Locating the biaxial strain in the (001) plane at which Si6GeC5 (Cm) attains a required mean nearest-neighbour distance

This section describes a search for the biaxial strain in the (001) plane at which the calculated mean nearest-neighbour distance of Si6GeC5 (Cm) equals 1.928 Å within 0.001 Å. All runs used PBE as implemented in VASP. Runs are available at -0.5, 0, +0.5 and +1 % and at no other settings.

A calculation at 0 % gives a value of 1.934 Å. Given that stretching a crystal usually moves its atoms apart, and that the value found so far is too high, the search continues at −0.5 %. The result there is 1.929 Å. With the target of 1.928 Å now matched within the tolerance, the search ends after two runs.